Which biaxial strain in its plane gives BiSbTe3 (single layer) an ionisation energy of 5.180 eV, to a tolerance of 0.010 eV? Runs with PBEsol+D3(BJ) in GPAW 26.7.0 settle the question. The crystal structures had previously been relaxed with LDA. Calculations are available at the following settings only: 0, +0.8, +1.6 and +3.2 %.

The first calculation, at 0 %, yields 4.971 eV. The search began at the end of the range. That first value was too low. So the remaining settings all lie on one side. Next comes +0.8 %, which gives 5.025 eV. Linear estimation from the last two runs suggests +3.10 %. Taking the nearest available setting, +3.2 %, one obtains 5.176 eV. The result meets the target within the tolerance, and the search stops here, after three runs.